Calculations with r2SCAN in the unnamed code, done for one candidate at a time, are used to find which of 14 crystals of space group C2/m has a volume per atom of 30.4 Å³, within 0.7 Å³.

For each candidate, the table gives the known mean atomic mass.

| candidate | mean atomic mass (u) |
|---|---|
| Ba2SrCaLi4Bi4 | 105.5 |
| Mg2Nb2O7 | 31.5 |
| Ba2YTaO6 | 64.1 |
| LaYSc8Ga2N12 | 37.3 |
| HfSnPb2O6 | 80.8 |
| Sr4MnPdO6 | 50.7 |
| Zr6C5 | 55.2 |
| Cs3La2LuS6 | 87.0 |
| LaCO | 55.6 |
| LaCN | 55.0 |
| MgAs2O6 | 30.0 |
| HfGeO4 | 52.5 |
| CrPb2O5 | 68.3 |
| Y2Sc3GaN6 | 38.9 |

Since earlier results for crystals of space group C2/m show a larger volume per atom mostly where the mean atomic mass is higher, the candidates are chosen with this in mind.

For Zr6C5, the first candidate, the result is 14.3 Å³. With the value below the target, Ba2SrCaLi4Bi4 is tried next for its higher mean atomic mass of 105.5 u. The result is 30.4 Å³. The target of 30.4 Å³ is met within the tolerance by this crystal, and no further candidates are needed.